Share of Sr replaced by Ba as a control on the lattice parameter a of SrSnO3 (I4/mcm)

The question here concerns SrSnO3 (I4/mcm): for what share of Sr replaced by Ba is its lattice parameter a equal to 5.7407 Å, within 0.0090 Å? I address it with PBE, as implemented in the unnamed code. Calculations are available only at the following settings: 0, 25, 75 and 100 %.

At 100 %, the starting point, the result is 5.9055 Å. I began at one end of the range of settings, and the result there was too high. All remaining candidates lie on the opposite side, so the second run uses 25 %. It gives 5.7761 Å. The straight line through the previous two results meets the target near 4 %. I chose 0 % as the closest setting and obtained 5.7344 Å. That is close enough to 5.7407 Å, and the search is complete.